At which biaxial strain in the (0001) plane does the in-plane stress of In6As5N (P31m) reach 1.4 GPa, within 0.3 GPa? Calculations with r2SCAN in VASP answer this. Only the settings -2.4, -1.2, +1.2 and +2.4 % are available for runs.

The search starts at -2.4 % with a result of -3.6 GPa.

So far the value is too low. Given that more stretching needs more tensile stress, +1.2 % is run next and produces 1.5 GPa. The tolerance is met, which completes the search after two runs.